To see at which share of Ga replaced by Al Ga6SbAs3P2 (Cm) attains a maximum zone-centre vibration frequency of 413.2 cm⁻¹, within 1.0 cm⁻¹, we run a sequence of calculations with PET-MAD-S 1.6 in UPET. The calculations are limited to a fixed set of settings, namely 33.3, 50, 83.3 and 100 %, and no values in between are available.

A first run at 83.3 % yields 411.1 cm⁻¹. The result lies below the target, and one run alone does not tell us the direction. At 100 % we get 413.7 cm⁻¹. The result is close enough to the target of 413.2 cm⁻¹, and no further runs are needed. An interpolation between the runs places exactly 413.2 cm⁻¹ at roughly 96.8 %.